Our target is an effective electron mass of 1.38 mₑ, with a tolerance of 0.04 mₑ, somewhere among 11 crystals of space group Amm2. We calculate the candidates one by one with PBE in VASP 6.6.1. The table below lists the band gap of every candidate, as known from earlier calculations.

```
candidate   band gap (eV)
Al4SbP3             0.433
ZrSiGe2O6           2.681
ZrSiSn2O6           2.040
ZrSiPb2O6           2.386
Sr2ZrPbO6           0.679
Cs2PdBiAs           0.529
KMgZn3AsO3          0.440
CsLuTi2O6           2.756
KMg3ZnAsO3          0.846
CaZn3Te4            1.084
NaLaHf2O6           3.720
```

Earlier results for crystals of space group Amm2 show that those with a larger band gap mostly have a larger effective electron mass. This guides which candidate to try next.

1. The first candidate is ZrSiPb2O6, and its effective electron mass comes out as 0.33 mₑ.
2. Since the value is too low, we pick CsLuTi2O6, whose band gap is larger at 2.756 eV. The calculation gives 1.37 mₑ.

This crystal therefore meets the target of 1.38 mₑ, and the search is complete after two runs.